Searching crystals that contain antimony for a target density

Using MACE-MPA-0 in MACE 0.3.16, we calculate the density of 14 crystals that contain antimony one at a time until we find one that reaches 8.222 g/cm³ within 0.200 g/cm³. We already know the mean atomic mass of all the candidates, and it is given in the following table.

```
candidate               mean atomic mass (u)
Mg3Sb2As2P2 (Cmm2)                      58.7
Al5SbP4 (I-4)                           38.1
Al3InSb2As2 (Cmm2)                      73.6
Be3InSb2P (P-6m2)                       59.5
MnCuSb (I-4m2)                          80.1
Fe3Cu3Sb2 (P-4m2)                       75.2
Sr4Pd8BiSbAs4P2 (I4mm)                  94.7
Li9Sb2As (Immm)                         31.7
Hg2SbBr (P3m1)                         150.7
InNi2Sb (Pmma)                          88.5
Al3InSbAs3 (R3m)                        67.8
Ga2In2SbAs2P (Pm)                       84.0
Ag3Pd3Sb2 (I-4m2)                      110.8
SrPd2Sb2 (I4/mmm)                      108.8
```

Since earlier results for crystals that contain antimony mostly pair a higher mean atomic mass with a higher density, we can use the mean atomic mass to steer the search among these candidates.

The first candidate is Ag3Pd3Sb2, and the calculation gives a density of 10.142 g/cm³. This is too high, so a crystal with a lower mean atomic mass is chosen next: InNi2Sb, with a mean atomic mass of 88.5 u. It gives 8.328 g/cm³. Since this is within the tolerance of the target, this crystal is the one we were looking for.